# Solution: a crystal among films with (001) faces with a set maximum atomic spin moment

Among 14 films with (001) faces, we look for one with a maximum atomic spin moment within 0.100 μB of 2.805 μB. Calculations with PBEsol in SIESTA 5.4.2 are run for one candidate at a time. Before these calculations, the structures had been relaxed with PBE.

The density of states near the Fermi level of the candidates, from earlier calculations, is as follows.

| candidate | crystal structure | film | DOS within 0.2 eV of the Fermi level (states/eV per atom) |
|---|---|---|---|
| MnCu5(001) | P2/m | 12.7 Å | 0.44 |
| MnGe(001) | P2_13 | 4.8 Å | 0.70 |
| Ni(001) | fcc | 3.5 Å | 1.84 |
| Fe(001) | bcc | 7.1 Å | 1.03 |
| Mn3Cu2O5(001) | – | 11 Å, Cu at the surface | 0.40 |
| Cr3Fe2B5(001) | – | 7 Å, Fe at the surface | 0.69 |
| AlCo2Cu2(001) | I4/mmm | 21.9 Å | 1.14 |
| FeCoRu(001) | – | 12 Å, Ru at the surface | 1.43 |
| TiV3O8(001) | Immm | 9.8 Å | 0.39 |
| MnO(001) | – | 11 Å, Mn at the surface | 0.33 |
| CoSe2(001) | Pa-3 | 8.8 Å | 0.52 |
| MnSi(001) | P2_13 | 9.0 Å | 0.57 |
| Co2Ni2AuPt(001) | – | 13 Å, Au at the surface | 1.31 |
| Ti3Al2Cu(001) | P2/m | 20.4 Å | 1.05 |

Among films with (001) faces, a higher density of states near the Fermi level mostly goes with a smaller maximum atomic spin moment, according to earlier results. We use this to choose the next candidate.

Our first choice is Cr3Fe2B5(001), and its maximum atomic spin moment is 1.982 μB. To bring the value up, we pick a crystal whose density of states near the Fermi level is lower: Mn3Cu2O5(001), at 0.40 states/eV per atom. The result is 4.254 μB. A straight line through the last two results puts the target at a density of states near the Fermi level of about 0.58 states/eV per atom. Among the remaining candidates, MnSi(001) comes nearest, with 0.57 states/eV per atom, and gives 2.840 μB. Since this result lies within the tolerance, this crystal is the one sought.